We look for the biaxial strain in the (0001) plane that brings the mean nearest-neighbour distance of Si6GeSn (R3m) to 2.425 Å, allowing a tolerance of 0.001 Å. The calculations use SevenNet-0 in SevenNet. Calculations are available only at 0, +1.2, +2.4 and +3.6 %, so the answer has to be one of these settings.

A first calculation at 0 % yields 2.407 Å. The value so far is too low. Since stretching a crystal usually moves its atoms apart, the next setting to try is +2.4 %, which gives 2.418 Å.

A straight line through the last two runs reaches the target at about +3.9 %. The nearest available setting is +3.6 %, which gives 2.425 Å. We have thus reached 2.425 Å within the tolerance, and the search finishes here.